## Searching crystals that contain indium for a target density

Which of the 12 crystals that contain indium has a density of 4.602 g/cm³, within 0.060 g/cm³? To answer this, candidates were calculated one after another with PBEsol in VASP. The mean atomic mass of every candidate is known in advance and is given in the following table.

| candidate | structure | mean atomic mass (u) |
|---|---|---|
| GaIn4As3N2 | R3m | 78 |
| AlIn3P4 | I-43m | 62 |
| In2B2AsP3 | R3m | 52 |
| GaIn2Se3 | P-3m1 | 89 |
| InSb2 | P6/mmm | 119 |
| In4Sb3P | P-43m | 107 |
| InAlSb2 | Ima2 | 96 |
| Ga5InSb3P3 | Cm | 77 |
| Ca3Zr3In2N2 | P-4m2 | 65 |
| SrInH3 | cubic perovskite | 41 |
| Ga5InSb5P | Pmm2 | 92 |
| In8AsP7 | Cm | 76 |

For crystals that contain indium, previous calculations indicate that those with a higher mean atomic mass mostly also have a higher density, and the next candidate was chosen on this basis.

In8AsP7 was calculated first, with a density of 4.853 g/cm³.

Since the value was too high, Ca3Zr3In2N2 was calculated next, its mean atomic mass of 65 u being lower. The result was 5.496 g/cm³.

Contrary to the rule of thumb, the value for Ca3Zr3In2N2 lies further from the target, so the mean atomic mass is not all that matters. The search was continued. To lower the value, a candidate with a lower mean atomic mass was selected. In2B2AsP3, with 52 u, gave 4.846 g/cm³.

A linear estimate based on the two latest results puts the target near a mean atomic mass of 47 u. The nearest remaining candidate is SrInH3, with 41 u, which yielded 4.642 g/cm³.

As the value lies within the tolerance, this is the crystal sought, found after four runs.